Finding the biaxial strain in the (001) plane that gives Sr2HfSnO6 (I4/m) the wanted density

Which biaxial strain in the (001) plane gives Sr2HfSnO6 (I4/m) a density of 6.98 g/cm³, within 0.03 g/cm³? Calculations with PET-OMat-S in UPET settle this. Only -3, -1.5, 0, +1.5 and +3 % are available as settings for the runs.

We begin with 0 %, which gives 6.83 g/cm³. The current value is too low. Physics tells us that stretching a crystal usually lowers its density. On that basis we pick -3 % next and get 7.11 g/cm³.

A straight line through the last two runs reaches the target at about -1.6 %. The nearest available setting is -1.5 %, which gives 6.97 g/cm³. This meets the target of 6.98 g/cm³: -1.5 % gives 6.97 g/cm³, after three runs in all.